Biaxial strain in the (100) plane as a handle on the volume per atom of Ge5Sn (Imm2)

Using PBEsol in GPAW, we vary the biaxial strain in the (100) plane for Ge5Sn (Imm2) until its volume per atom comes to 25.010 Å³, within 0.040 Å³. Keep in mind that runs can be done only at 0, +0.8, +1.6 and +2.4 %.

At 0 %, the first result is 24.729 Å³.

Our value is too low. It is known that stretching a crystal usually gives it more volume. Following that, we try +1.6 % and obtain 25.313 Å³.

A straight line through the two latest results hits the target at about +0.77 %. The closest setting is +0.8 %, with a result of 25.016 Å³.

This is within the tolerance, so the search ends here.